The band gap of crystals that contain gallium and a search for a target value

Our candidates are 12 crystals that contain gallium. The goal is a band gap of 1.5 eV, within 0.1 eV. Each calculation uses SCAN in VASP 6.6.1 and covers one crystal. The crystal structures were relaxed beforehand with a different method, PBEsol.

The mean atomic mass is already known for every candidate. Here it is:

```
candidate,structure,mean atomic mass (u)
Al2Ga2InP5,R3m,46.3
AlGa5As3P3,Pm,57.8
Lu2GaPt8Sb,R3m,175.2
GaCl3,R-3c,44.0
K2NaGaAs2,Ibam,53.5
LaGaO3,R-3c,51.3
Ga5InN6,P31m,45.6
GaAgSeO,R3m,68.1
Ga2O3,R-3c,37.5
GaSb4N5,R3m,62.7
YSc2GaN4,Pmmm,38.1
GaAgHg2S4,Pmn2_1,88.4
```

Earlier results for crystals that contain gallium link the two properties the opposite way: a higher mean atomic mass mostly comes with a smaller band gap. This holds for crystals that contain gallium, and we use it to guide the choice.

First candidate: K2NaGaAs2. Its band gap is 1.3 eV. We are below the target. So we look for a lower mean atomic mass. Al2Ga2InP5, at 46.3 u, gives 1.5 eV. So the search ends here, after two runs. This is the crystal we wanted.